# Searching crystals of space group P3m1 for a target elastic constant C12

Search over 10 crystals of space group P3m1. Target elastic constant C12: 145.8 GPa within 6.0 GPa. Each candidate is a separate SevenNet-l3i5 calculation in SevenNet. The following table gives the volume per atom of each candidate. All values come from earlier calculations.

```
candidate   volume per atom (Å³)
Ge3Sn4Pb                    31.8
ZrNbCN                      11.9
GaIn3N4                     15.0
HfWC                        14.2
Fe3Co10Pt                   11.1
Mg2Cd2SeS3                  25.5
HfNbCrN3                    10.5
Co2Ni2GeSn                  12.8
Co2RhIr                     12.8
Al3NiRh                     14.8
```

Guide for this search: among crystals of space group P3m1, those with a larger volume per atom mostly have a lower elastic constant C12. This comes from earlier results.

First: ZrNbCN. Result: 190.6 GPa.

That is too high. Next comes a crystal with a larger volume per atom: GaIn3N4, at 15.0 Å³. It gives 101.2 GPa.

Too low. So the next pick has a smaller volume per atom. Co2Ni2GeSn, with 12.8 Å³, gives 169.7 GPa.

The two latest results on a straight line point to a volume per atom near 13.6 Å³. Of the remaining crystals, HfWC is closest, with 14.2 Å³. It gives 167.3 GPa.

The value is too high, so the search moves to a larger volume per atom. Al3NiRh has 14.8 Å³, and its result is 117.6 GPa.

No crystal found. Expected volume per atom: between 14.2 Å³ and 14.8 Å³, going by the results and the rule used to guide the search. No candidate left to try lies in that interval. Best result was HfWC, with 167.3 GPa.